The aim is to find the biaxial strain in the (001) plane that gives HfTi4C2N3 (Imm2) a volume per atom of 10.503 Å³, to within 0.030 Å³. We run calculations with PET-OMat-S in UPET to find it. Only the following settings are possible for the runs: -2, -1, 0, +1 and +2 %.

The first result, at 0 %, is 10.339 Å³.

The result was too low, so the setting had to change. From physics, stretching a crystal usually gives it more volume. This points to +1 %, which gave 10.488 Å³. So the target of 10.503 Å³ is met within the tolerance. It took two runs.